**Mean nearest-neighbour distance of PtS2 (CdI2 type) as a function of biaxial strain in the (0001) plane**

This run series determines the biaxial strain in the (0001) plane at which the mean nearest-neighbour distance of PtS2 (CdI2 type) reaches 2.4011 Å, within 0.0010 Å. Each run is a PBE+D3(BJ) calculation in VASP. Runs are possible only at the following settings: -1, 0, +1 and +2 %.

The search starts at -1 %. The result is 2.3845 Å. The current value is too low. It is known that stretching a crystal usually moves its atoms apart. The search therefore moves to 0 %, which gives 2.3922 Å. The last two results define a straight line. This line meets the target at about +1.2 %. The next run uses the nearest setting, +1 %, and gives 2.4005 Å. The target of 2.4011 Å is reached within the tolerance. The search stops after three runs.

The following table summarizes every run. Rows follow the order in which the runs were made.

\begin{tabular}{lr}
\hline
strain (\%) & mean nearest-neighbour distance (Å) \\
\hline
-1 & 2.3845 \\
0 & 2.3922 \\
1 & 2.4005 \\
\hline
\end{tabular}